I searched for the biaxial strain in the (010) plane that gives Ca2SiO4 (Pnma) a density of 3.03 g/cm³, accepting a deviation of 0.01 g/cm³. All runs used PET-MAD-S 1.6 with UPET 0.3.1. The available settings are limited to -1.2, 0, +1.2 and +2.4 %, so the answer has to be taken from among these.

At +1.2 %, the calculation gives 2.94 g/cm³. At this point the result is too low. It is known that stretching a crystal usually lowers its density, so the search moves to 0 %. This gives 2.98 g/cm³. A straight line through the last two runs reaches the target at about -1.5 %. The nearest available setting is -1.2 %, which gave 3.02 g/cm³. The result is within the tolerance, which ends the search after three runs.